Thickness of a film with (11-20) faces and the electron affinity of InHgPSe (R3m)

Calculations with BEEF-vdW, performed in VASP, are used to determine the thickness of a film with (11-20) faces at which InHgPSe (R3m) attains an electron affinity of 4.58 eV, within 0.01 eV. Before these calculations, the structures had been relaxed with HSE06. The setting can take only the values 6.3, 8.4, 10.5 and 12.6 Å, and no others are available for calculation.

Starting at 10.5 Å, the calculation gives 4.76 eV.

With the value too high and the trend unknown, the next run is placed at 12.6 Å, giving 4.84 eV.

The change moved away from the target. A run on the opposite side, at 8.4 Å, gives 4.62 eV.

The previous step fell short of the target in the correct direction. A run further on, at 6.3 Å, yields 4.58 eV.

This satisfies the tolerance. In total the search comprised four runs.